**Finding the biaxial strain in the (001) plane that gives La2YAl3O9 (Cmmm) a chosen minimum direct gap**

The aim is to find the biaxial strain in the (001) plane at which the minimum direct gap of La2YAl3O9 (Cmmm) reaches 5.10 eV, within 0.02 eV. Calculations with HSE06@PBE in GPAW 26.7.0 answer this. The structures were not relaxed at the level used here. They were relaxed beforehand with PBE. Runs could be carried out at 0, +1.2, +2.4 and +3.6 % and at no other setting.

The first run, at 0 %, gives 5.26 eV. The first run was made at an extreme setting. Its result was too high. This left only the settings on one side as candidates. The next choice was +2.4 %, which gave 4.94 eV. The last two runs suggest, by a linear estimate, a setting of about +1.2 %. The closest available one is +1.2 %. It gives 5.10 eV. This result lies within the tolerance, so the search ends here.